Among 12 films with (110) faces, we searched for one with an ionisation energy of 3.773 eV to within 0.200 eV. Each candidate was calculated in turn with r2SCAN+D3(BJ)-ATM as implemented in the unnamed code. The table below lists the band gap of each candidate, taken from earlier calculations.

```
candidate	crystal structure	film	band gap (eV)
ScAlN2(110)	P4/mmm	19.3 Å	1.41
Cs2PtBr6(110)	Fm-3m	15.0 Å	1.53
Sc4InN5(110)	I4/mmm	9.1 Å	1.24
HfSiO4(110)	I4_1/amd	11.6 Å	5.18
ThSiO4(110)	I4_1/amd	5.0 Å	4.37
SnO2(110)	Pbcn	3.7 Å	2.28
Bi2SeO6(110)	Ccce	10.7 Å	3.20
GeO2(110)	rutile	12.5 Å	2.31
Rb2Se(110)	antifluorite	17.2 Å	2.01
MoO2(110)	fluorite	8.7 Å	0.81
K2NaAlF6(110)	Fm-3m	11.5 Å	6.42
BSbO4(110)	I4_1/amd	4.4 Å	2.09
```

The search is guided by a trend seen in earlier results for films with (110) faces. In these, a larger band gap is mostly accompanied by a higher ionisation energy. The first candidate was Bi2SeO6(110), with an ionisation energy of 6.822 eV. To lower the result, the next candidate needed a smaller band gap. Sc4InN5(110), with 1.24 eV, gave 3.941 eV. It is therefore the crystal that was looked for. The search required two runs.